Target density: a search across crystals that contain palladium

Among 12 crystals that contain palladium, I searched for one whose density equals 9.840 g/cm³ to within 0.300 g/cm³, using PET-OMAD-S calculations in UPET 0.3.1, one candidate at a time. For all candidates, the mean atomic mass is known beforehand. The values are listed below.

\begin{tabular}{lr}
\hline
candidate & mean atomic mass (u) \\
\hline
PdRuO2 (R-3m) & 60 \\
Ta2Pd5Ir5 (P2/m) & 155 \\
MgPd3 (Cmmm) & 86 \\
TaPdGe (P-62m) & 120 \\
Al2Pd (antifluorite) & 53 \\
Zr3Pd5 (P4/mmm) & 101 \\
AuPdSn8 (P2/c) & 125 \\
AuPd (P4/mmm) & 152 \\
AgPd3 (I4/mmm) & 107 \\
AuPd (R-3m) & 152 \\
MgCuPdSn (F-43m) & 78 \\
AuPd3 (R-3m) & 129 \\
\hline
\end{tabular}

To choose among the candidates, I relied on earlier results for crystals that contain palladium: in these, the density is mostly higher where the mean atomic mass is higher.

1. For the first candidate, AuPd3, the calculation gives 14.153 g/cm³.
2. Because this is too high, I picked MgCuPdSn next, with a lower mean atomic mass (78 u). The calculation yields 8.111 g/cm³.
3. Drawing a straight line through the two most recent results gives a mean atomic mass of roughly 93 u. I therefore calculated MgPd3 (86 u), the nearest candidate left, and obtained 9.566 g/cm³.

This crystal is therefore the one I was looking for.